For NaBr (rock salt), I determine with SCAN calculations in VASP 6.6.1 the share of Na replaced by Li at which the band gap comes to 6.1 eV within 0.1 eV. Before these calculations, I relaxed the crystal structures with a different method, PBEsol. The settings available to me were 0, 25, 50, 75 and 100 %, and I have no results in between.

A first calculation at 75 % results in 5.6 eV. The value so far falls short of the target. To find the right direction, I make a second run at 25 % and find 5.1 eV. I reverse direction and go to 100 %, because the last step went the wrong way. It gives 6.1 eV. This is close enough to 6.1 eV to meet the tolerance, and I stopped there.